The task: find among 15 single layers one whose electron affinity is 5.21 eV, within 0.20 eV. I worked through the candidates one at a time with WC in GPAW. The structures themselves come from an earlier relaxation with PBE. Before choosing, it helps to look at the band gap of the candidates, which earlier calculations have already supplied. The table below gathers them.

\begin{tabular}{lr}
\hline
candidate & band gap (eV) \\
\hline
PtS2 & 1.715 \\
SnO & 2.957 \\
CaZnH4O4 & 2.945 \\
HfSnS4 & 0.266 \\
CrSiTe3 & 0.537 \\
MoSe2 & 1.441 \\
ZnHgCl4 & 2.541 \\
ZrSn3S8 & 0.783 \\
MoS2 & 1.640 \\
ZrHf2SeS5 & 0.859 \\
PtSn3S8 & 1.533 \\
ZnCdCl4 & 4.062 \\
HfSeS & 0.538 \\
ZrSnS4 & 0.238 \\
Zn2CdHgCl8 & 2.731 \\
\hline
\end{tabular}

Earlier results offer a useful hint for single layers. Those with a larger band gap mostly have a smaller electron affinity, so I chose with that in mind.

The search opens with ZrSnS4, whose electron affinity turns out to be 6.36 eV.

The result is above the target, so I picked MoSe2, whose band gap is larger at 1.441 eV. It gives 3.94 eV.

A linear estimate points to a band gap of roughly 0.810 eV. Among the remaining crystals, ZrSn3S8 is closest at 0.783 eV, and its result is 6.03 eV.

Fitting a straight line to the last two results suggests a band gap of about 1.041 eV. The nearest remaining candidate, ZrHf2SeS5 with 0.859 eV, gives 5.30 eV.

This crystal fits the target of 5.21 eV, and I stopped there after four runs.